The aim is to find, among 10 crystals that contain sulfur, a crystal whose volume per atom is 14.36 Å³ to within 0.30 Å³. Each candidate is calculated in turn with optPBE-vdW using VASP.

The mean atomic mass is already known for every candidate and is listed below.

| candidate | structure | mean atomic mass (u) |
|---|---|---|
| SnS2 | Fd-3m | 60.94 |
| ScZr3S4 | Pm-3m | 55.86 |
| ZrMoTe2S2 | P-6m2 | 84.42 |
| Be2Hg3Se4S | I-4m2 | 96.77 |
| Hf2TiSe4S2 | P-3m1 | 87.21 |
| NbSnS4 | P2/m | 56.64 |
| NbS2 | CdI2 type | 52.34 |
| TiSn2Se4S2 | P-3m1 | 73.92 |
| C4S3N5 | P-1 | 17.85 |
| H2C6S2I2O | P-1 | 31.38 |

Since earlier results for crystals that contain sulfur show that a higher mean atomic mass mostly comes with a larger volume per atom, that relation is used to decide which candidate to try. The first candidate is SnS2, and its volume per atom comes out at 24.38 Å³. Being too high, this calls for a candidate with a mean atomic mass that is lower. H2C6S2I2O, at 31.38 u, gives 17.74 Å³. The result is too high, so a crystal whose mean atomic mass is lower comes next. That is C4S3N5 (17.85 u), which gives 14.25 Å³. This crystal fits the requirement, so no further candidates need to be checked.